Which of the films that contain carbon has the required ionisation energy

Using VASP 6.6.1 at the r2SCAN level, we looked for a crystal among 12 films that contain carbon whose ionisation energy is 5.4 eV, within 0.2 eV, one calculation at a time. Previous calculations provide the mean nearest-neighbour distance for every candidate, listed below.

| candidate | crystal structure | film | mean nearest-neighbour distance (Å) |
|---|---|---|---|
| MgCd2C3N6(010) | C2/m | 10.3 Å | 1.4803 |
| CO2(100) | P4_12_12 | 4.0 Å | 1.2426 |
| K4HfCS6(010) | Imm2 | 11.3 Å | 2.3781 |
| Cs2PtC2(11-20) | P-3m1 | 8.6 Å | 2.1545 |
| CsCSN(100) | Pnma | 4.1 Å | 1.7696 |
| Ag2CO3(001) | P2_1/m | 14.8 Å | 1.5781 |
| Rb2CO3(10-11) | P6_3/mcm | 4.1 Å | 1.8045 |
| Li2CN2(100) | I4/mmm | 5.5 Å | 1.5330 |
| Si6GeC(010) | Cm | 7.3 Å | 2.1018 |
| Rb2PtC2(11-20) | P-3m1 | 8.2 Å | 2.0891 |
| Al2CO(11-20) | P-6m2 | 8.6 Å | 1.9265 |
| Rb2PdC2(11-20) | P-3m1 | 10.7 Å | 2.0890 |

For films that contain carbon, earlier results show that a larger mean nearest-neighbour distance mostly goes with a lower ionisation energy. The choice of candidate follows this.

For CO2(100), the first candidate, the ionisation energy is 8.4 eV. That is too high, so next is a crystal with a larger mean nearest-neighbour distance: CsCSN(100), at 1.7696 Å. It gives 6.1 eV. From the last two runs, a linear estimate points to a mean nearest-neighbour distance of about 1.9300 Å. Al2CO(11-20), with 1.9265 Å, is closest among the rest and yields 5.3 eV. This meets the target of 5.4 eV, so it is the crystal in question.